The aim is to find the share of S replaced by Te at which the band gap of PtSeS (single layer) reaches 1.505 eV, within 0.020 eV, using PBEsol calculations in Quantum ESPRESSO 7.5. The available settings are 0, 33.3, 66.7 and 100 %, and runs at settings in between are not possible.

A first run at 66.7 % comes out at 1.202 eV.

Next comes 0 %, because the value is too low and one run alone does not tell which way to go. This gives 1.497 eV. Here the result falls within the tolerance around the target 1.505 eV, and the search ends.